One candidate at a time, PBE+D3(BJ) calculations in GPAW 26.7.0 give the ionisation energy of 14 films with (100) faces until one reaches 3.34 eV, within 0.10 eV. Before these calculations, all structures had been relaxed with PBE.

Known from earlier calculations, the band gap values of the candidates are as follows.

| candidate | crystal structure | film | band gap (eV) |
|---|---|---|---|
| ZnSiN2(100) | Pna2_1 | 7.9 Å | 2.0 |
| MgH2(100) | rutile | 13.5 Å | 3.3 |
| BaCdSbF(100) | P4/nmm | 4.6 Å | 0.7 |
| Li2AgSb(100) | Cmcm | 8.1 Å | 0.5 |
| AlGa2Sb2As(100) | Imm2 | 8.6 Å | 0.5 |
| NaBiS2(100) | Fdd2 | 10.2 Å | 1.0 |
| LiBeP(100) | P4/nmm | 3.6 Å | 1.8 |
| Ga3In2P5(100) | Imm2 | 8.0 Å | 1.4 |
| BiSbSe3(100) | Pnma | 17.4 Å | 1.0 |
| Al3AsN2(100) | Imm2 | 8.2 Å | 1.5 |
| SnSiO4(100) | P-42_1m | 9.1 Å | 1.9 |
| GaIn2P3(100) | I-4m2 | 6.1 Å | 0.5 |
| MgZn2SeS2(100) | I-4m2 | 4.0 Å | 2.9 |
| AlGaO3(100) | C2/m | 5.9 Å | 3.0 |

Earlier results for films with (100) faces show that a larger band gap mostly goes with a higher ionisation energy. This guides the choice.

1. The first candidate is ZnSiN2(100). Its ionisation energy comes out as 5.56 eV.
2. To bring the value down, the next candidate has a smaller band gap: Li2AgSb(100) (0.5 eV). It returns 3.39 eV.

That matches 3.34 eV within the tolerance, so this is the crystal.